GaInSeS (P-6m2): setting the volume per atom by biaxial strain in the (0001) plane

The question is which biaxial strain in the (0001) plane brings the volume per atom of GaInSeS (P-6m2) to 25.77 Å³, within 0.07 Å³. Calculations with PET-MAD-S 1.6+D3(BJ) in UPET 0.3.1 answer it. The available settings are -2, -1, 0, +1 and +2 %. No others can be run.

First setting: 0 %. Result: 25.08 Å³.

So far the result is too low. Since stretching a crystal usually gives it more volume, the next setting is +1 %. It gave 25.40 Å³.

The linear estimate from the last two runs is about +2.2 %. The closest setting on offer is +2 %. The result is 25.73 Å³.

The result lies within the tolerance. No further runs are needed.